**Substitution energy across aluminium-doped crystals: finding a crystal with a set value**

We are given 12 aluminium-doped crystals and need one with a substitution energy of -1.37 eV, to within 0.10 eV. Candidates are calculated one by one using SevenNet-0 in SevenNet. For each candidate, the change in volume per atom from earlier calculations is listed here.

| candidate | crystal structure | defect | change in volume (%) |
|---|---|---|---|
| Mg2SiO4 | spinel | Al-doped, cell of 28 atoms | 1.9 |
| Ga7AsP6 | Imm2 | Al-doped, cell of 28 atoms | 0.0 |
| InCuSiSe4 | I-4 | Al-doped, cell of 35 atoms | -0.2 |
| CaBe2Ge2 | P4/nmm | Al-doped, cell of 30 atoms | 2.1 |
| SiO2 | I-42d | Al-doped, +1% biaxial strain in the (001) plane, cell of 24 atoms | 2.3 |
| Ti | hcp | Al-doped, cell of 36 atoms | -0.6 |
| CoNiPt | P3m1 | Al-doped, cell of 27 atoms | -1.1 |
| MgZnSe2 | R3m | Al-doped, cell of 28 atoms | 0.0 |
| WMoSi2Ge2 | Cmmm | Al-doped, cell of 36 atoms | -0.1 |
| Mg3ZnO4 | P2/m | Al-doped, cell of 32 atoms | 0.9 |
| HfB2 | P6/mmm | Al-doped, cell of 54 atoms | 2.1 |
| Ti9WGe6 | Amm2 | Al-doped, cell of 32 atoms | 0.3 |

For aluminium-doped crystals, a larger change in volume per atom mostly goes with a higher substitution energy, as earlier results show. We use this to choose. We begin with Al-doped HfB2 and obtain 3.29 eV. To bring the value down, Al-doped CoNiPt is calculated (change in volume per atom -1.1 %, smaller): -2.27 eV. The last two results, joined by a straight line, point to a change in volume per atom of about -0.6 %. Nearest among those left is Al-doped Ti (-0.6 %), which yields -1.42 eV. This is the crystal we were looking for, so the search ends.